Screening crystals of space group P3m1 for a target maximum zone-centre phonon frequency without LO shift

Objective: one of 11 crystals of space group P3m1 with a maximum zone-centre phonon frequency without LO shift of 643 cm⁻¹, to within 6 cm⁻¹. Method: PBE+D3(BJ) in SIESTA 5.4.2, one candidate per run. The bulk modulus of the candidates, known from previous calculations, is listed below.

| candidate | bulk modulus (GPa) |
|---|---|
| MgHg3Te2S2 | 49 |
| ZnCdHgSe3 | 53 |
| MgZn3Te2S2 | 54 |
| Mg2AsCl | 51 |
| ZnHgS2 | 64 |
| AlGa3In2Sb6 | 47 |
| ZnCdHgS3 | 62 |
| CdHgTeSe | 46 |
| MgSnN2 | 112 |
| Ga2InSbAs2 | 53 |
| Al2SbAs | 62 |

Earlier results for crystals of space group P3m1 show that a higher bulk modulus mostly accompanies a higher maximum zone-centre phonon frequency without LO shift. This trend guides the choice of candidates.

Initial candidate: MgHg3Te2S2, with 345 cm⁻¹. The value falls short of the target. MgSnN2, whose bulk modulus is higher at 112 GPa, is calculated next. It gives 642 cm⁻¹. This crystal is therefore identified as the one sought, and no further candidates are examined.